Tuning the minimum direct gap of Ge2SeS (P2_1/m) through the number of layers

Using VASP 6.6.1 and rev-vdW-DF2, we look for the number of layers at which the calculated minimum direct gap of Ge2SeS (P2_1/m) equals 1.29 eV, allowing a deviation of 0.01 eV. For this task, the runs have been set up at 1, 2, 3 and 4 layers and at no other settings.

As a starting point we take 3 layers, and the result is 1.17 eV. This is too low, and from a single run we cannot tell which way to go, so we make a second run at 2 layers. It gives 1.28 eV. This result is within the tolerance, which completes the search.